This part of the data set asks at which pressure the density of GaAs (wurtzite) reaches 5.343 g/cm³, within 0.007 g/cm³. The answer comes from calculations with bond-order in LAMMPS. Within this data set, results can only be looked up at 0, 0.5, 1 and 2 GPa.

The search starts at 0 GPa, where the result is 5.287 g/cm³. The current value is too low, and pressure raises the density. The search therefore moves to 0.5 GPa, which gives 5.322 g/cm³. Drawing a straight line through the last two results puts the target near 0.80 GPa. The closest setting that can be used is 1 GPa, and it gives 5.356 g/cm³. No available setting gives a result close enough to 5.343 g/cm³. The target lies between the results of two neighbouring settings, 0.5 GPa and 1 GPa, and neither is within the tolerance. 1 GPa comes closest, with 5.356 g/cm³. On a straight line between the two results, the target falls at about 0.81 GPa.